Searching among indium-doped crystals for a chosen substitution energy

Out of 13 indium-doped crystals, one is sought whose substitution energy equals 1.556 eV within 0.100 eV. The substitution energy is computed candidate by candidate with r2SCAN in the unnamed code.

Earlier calculations give the change in volume per atom of each candidate. The values are listed below.

| candidate | crystal structure | defect | change in volume (%) |
|---|---|---|---|
| ZrPdSn | half-Heusler | In-doped, cell of 24 atoms | 0.238 |
| Sr2AlGa3Au4 | C222 | In-doped, cell of 30 atoms | 1.495 |
| Ag5HgSn2 | Pm | In-doped, cell of 32 atoms | −0.425 |
| ThGa2 | I4_1/amd | In-doped, +1.6% biaxial strain in the (001) plane, cell of 30 atoms | 0.745 |
| GeS2 | Fdd2 | In-doped, cell of 36 atoms | −3.928 |
| Pb5Te3Se2 | R-3m | In-doped, cell of 30 atoms | −0.992 |
| Sc4Ge3 | I-43d | In-doped, cell of 28 atoms | 1.601 |
| ScAl | CsCl type | In-doped, cell of 32 atoms | 1.107 |
| Mg2SiO4 | P-3m1 | In-doped, cell of 42 atoms | 2.562 |
| Co | fcc | In-doped, cell of 27 atoms | 2.945 |
| AlRu | CsCl type | In-doped, cell of 32 atoms | 1.814 |
| Mo3Ge | Pm-3n | In-doped, cell of 32 atoms | 1.219 |
| MgS | P6_3mc | In-doped, cell of 32 atoms | 1.940 |

In indium-doped crystals, the substitution energy has mostly increased with the change in volume per atom in earlier results. The search relies on this tendency when choosing candidates.

For the first candidate, In-doped Mo3Ge, the substitution energy is 1.184 eV. Too low a value calls for a larger change in volume per atom. The candidate In-doped Sc4Ge3, with 1.601 %, is calculated next and gives 1.613 eV. At 1.613 eV, the value for In-doped Sc4Ge3 is close enough to 1.556 eV. The search is complete after two runs.